At which pressure does ScAl2InN4 (P3m1) have a lattice parameter a of 3.272 Å, to within 0.002 Å? We address this with MACE-MPA-0+D3(BJ) calculations in MACE. Calculations could be carried out at 0, 1.5, 3 and 4.5 GPa and at no other settings.

The first run, at 0 GPa, gives 3.298 Å. The result so far is too high. It is known that pressure usually shortens the lattice parameters. The next run therefore uses 3 GPa. It gives 3.278 Å. By a linear estimate, the target lies at roughly 3.9 GPa. The run is made at 4.5 GPa, the nearest available setting. It returns 3.269 Å. The target of 3.272 Å is not reached within the tolerance by any available setting. It lies between the results of the neighbouring settings 3 GPa and 4.5 GPa. The nearer result is 3.269 Å, obtained with 4.5 GPa. A linear estimate places the target at about 4.0 GPa.